This entry records a search for the biaxial strain in its plane at which ScSbSe3 (single layer) has a minimum direct gap of 1.572 eV, to within 0.005 eV. All runs use r2SCAN in GPAW 26.7.0. The accessible settings are limited to -0.8, 0, +0.8 and +1.6 %, and the answer is therefore confined to these values.

Starting at -0.8 %, the calculation yielded 1.633 eV. Because the first run was made at the extreme setting and its result was too high, the search can proceed in one direction only. The run at 0 % followed and gave 1.601 eV. According to a linear estimate based on the last two runs, the target lies at about +0.72 %. The nearest possible setting is +0.8 %, and it gave 1.571 eV. The target is thus met within the tolerance, and the search concludes.